Tuning the in-plane stress of WAs2 (C2/m) through the biaxial strain in the (001) plane

To find the biaxial strain in the (001) plane at which WAs2 (C2/m) attains an in-plane stress of -3.3 GPa, within 0.3 GPa, we performed a series of r2SCAN calculations with the unnamed plane-wave code. Since runs are possible only at -1, -0.5, +0.5 and +1 %, the answer is restricted to these values.

At +1 %, the initial run gives 2.7 GPa. It is known that more stretching needs more tensile stress. As the current result was too high, this pointed to +0.5 % as the next setting, and the run there gave 1.4 GPa. Drawing a straight line through the last two points suggests that the target is reached at roughly -1.31 %. At the nearest available setting, -1 %, the calculation yields -3.2 GPa. The result is thus within the tolerance, and the search concluded after three runs in total.